In this exercise we search among 11 films that contain oxygen for one whose electron affinity is 2.583 eV within 0.080 eV. Each candidate is calculated in turn with PBE in Quantum ESPRESSO. We start from what earlier calculations have already established, namely the mean nearest-neighbour distance of each candidate, given in the table that follows.

| candidate | crystal structure | film | mean nearest-neighbour distance (Å) |
|---|---|---|---|
| ZrHfO4(100) | P2_1 | 15.3 Å | 2.057 |
| Ta2O5(010) | Pmmn | 13.1 Å | 1.933 |
| AlBiO3(11-20) | R3c | 10.8 Å | 1.943 |
| YScO3(100) | Pnma | 8.6 Å | 2.081 |
| Ba2HfO4(001) | I4/mmm | 20.4 Å | 2.272 |
| AlGaO3(100) | C2/m | 5.2 Å | 1.853 |
| MgSiO3(100) | C2/m | 5.2 Å | 1.780 |
| NaAgO(110) | half-Heusler | 8.1 Å | 2.222 |
| NaNbO2(11-20) | P6_3/mmc | 7.4 Å | 2.103 |
| Sc2Si2O7(110) | C2/m | 15.4 Å | 1.720 |
| CaV2O6(110) | C2/m | 10.4 Å | 1.767 |

For films that contain oxygen, earlier results indicate that mean nearest-neighbour distance and electron affinity mostly run against each other. A larger mean nearest-neighbour distance tends to mean a smaller value of electron affinity, and we let this steer the search.

1. For ZrHfO4(100), our first candidate, the result is 3.722 eV.
2. We are above the target and therefore move to a larger mean nearest-neighbour distance. For Ba2HfO4(001), at 2.272 Å, we find 0.931 eV.
3. A linear estimate from the last two points places the target at a mean nearest-neighbour distance of roughly 2.145 Å. We therefore take NaNbO2(11-20) (2.103 Å), the nearest of those left, and obtain 2.551 eV.

With this result the search ends, since the crystal matches the target of 2.583 eV.